Finding the share of Se replaced by S at which CdSe (zinc blende) reaches a target mean nearest-neighbour distance

At which share of Se replaced by S does the mean nearest-neighbour distance of CdSe (zinc blende) reach 2.687 Å, within 0.006 Å? Runs with PBE in VASP answer this. Runs are restricted to 0, 25, 50, 75 and 100 %, and the search is confined to these settings.

A first run at 50 % yields 2.606 Å. Too low, but the direction is not yet clear from a single run. A second run at 0 % gives 2.685 Å. That result is within the tolerance, and the search stops after two runs.